Which of 12 crystals of space group P3m1 has an effective electron mass of 0.195 mₑ, within 0.010 mₑ? Calculations with PBEsol in the unnamed plane-wave code are run for one candidate at a time.

Previous calculations have determined the minimum direct gap of all candidates. The table gives these results.

```
candidate   minimum direct gap (eV)
MgZn2CdS4                       1.6
Pb3TeSeS                        0.4
SnC                             0.8
GeSiC2                          3.7
Zn3CdSe2S2                      1.2
MgCd5Se3S3                      0.7
Mg2ZnCdS4                       1.9
Mg3Zn2GeO6                      1.3
Ca3SiS                          0.7
Zn5HgSe2S4                      0.8
Zn2BeSe2S                       1.9
ZnCd5Se3S3                      0.6
```

Earlier results for crystals of space group P3m1 show that a larger minimum direct gap mostly goes with a larger effective electron mass. This trend guides the choice of candidates.

GeSiC2 is calculated first. The result is 0.359 mₑ.

The result is above the target. Moving to a smaller minimum direct gap leads to Mg2ZnCdS4, whose minimum direct gap is 1.9 eV. The calculation gives 0.194 mₑ.

This is the crystal that was looked for. No further candidate needs to be examined.